## Screening crystals of space group I-42d for a target c-axis lattice thermal conductivity at 300 K

We are looking for a crystal among 9 crystals of space group I-42d whose c-axis lattice thermal conductivity at 300 K is 9.8 W/(m K), to within 1.0 W/(m K). Each candidate is calculated with PET-OMAD-S in UPET 0.3.1, one after the other. For each candidate, the Debye temperature is known from previous calculations, as listed below.

| candidate | elastic Debye temperature (K) |
|---|---|
| MgCdO2 | 344.30 |
| GaAgTe2 | 183.02 |
| NaPN2 | 785.52 |
| SiSe2 | 215.31 |
| In2BiAs | 172.95 |
| In2AsP | 260.41 |
| SiS2 | 298.40 |
| CdGeAs2 | 246.97 |
| GaAlP2 | 446.01 |

For crystals of space group I-42d, previous results suggest that the Debye temperature and the c-axis lattice thermal conductivity at 300 K tend to rise together: a higher Debye temperature mostly means a higher c-axis lattice thermal conductivity at 300 K. The search makes use of this. Our first calculation was for GaAgTe2. Its c-axis lattice thermal conductivity at 300 K is 2.0 W/(m K). Since the value is too low, we picked SiS2, which has a higher Debye temperature of 298.40 K. The result is 10.4 W/(m K). That matches the target of 9.8 W/(m K) within the tolerance, and the search ends after two runs.